Task: find which of 15 crystals that contain magnesium had a longitudinal speed of sound of 7.6 km/s, within 0.1 km/s. The longitudinal speed of sound was calculated with PET-OMAD-S in UPET 0.3.1, one candidate at a time. Values of volume per atom from earlier calculations, one per candidate:

<table>
<tr><th>candidate</th><th>volume per atom (Å³)</th></tr>
<tr><td>MgZnSn (half-Heusler)</td><td>21.3</td></tr>
<tr><td>KMgP (P4/nmm)</td><td>24.5</td></tr>
<tr><td>Mg3ZnSe4 (Cm)</td><td>25.2</td></tr>
<tr><td>MgCuBi (half-Heusler)</td><td>21.2</td></tr>
<tr><td>Mg4TeS3 (Cm)</td><td>24.9</td></tr>
<tr><td>LaMg3 (Fm-3m)</td><td>26.0</td></tr>
<tr><td>MgZnTe2 (P3m1)</td><td>30.6</td></tr>
<tr><td>Mg2GeSnP4 (I-4)</td><td>23.4</td></tr>
<tr><td>Li2MgZnAs2 (P-4m2)</td><td>18.2</td></tr>
<tr><td>Mg3CdTe4 (P-43m)</td><td>33.5</td></tr>
<tr><td>Mg4SiSn (P4/mmm)</td><td>23.2</td></tr>
<tr><td>CaMgMo2N6 (Cm)</td><td>13.8</td></tr>
<tr><td>MgZrGaRu (F-43m)</td><td>16.5</td></tr>
<tr><td>Mg2SiSnN4 (Pc)</td><td>12.2</td></tr>
<tr><td>YMg (CsCl type)</td><td>26.5</td></tr>
</table>

Guide for the choice: in earlier results for crystals that contain magnesium, those with a larger volume per atom mostly had a lower longitudinal speed of sound. First candidate: CaMgMo2N6. Its longitudinal speed of sound came out as 6.1 km/s. Since the value was too low, the next candidate needed a smaller volume per atom. Mg2SiSnN4, at 12.2 Å³, was run and gave 7.6 km/s. Mg2SiSnN4 met the target with 7.6 km/s, after two runs.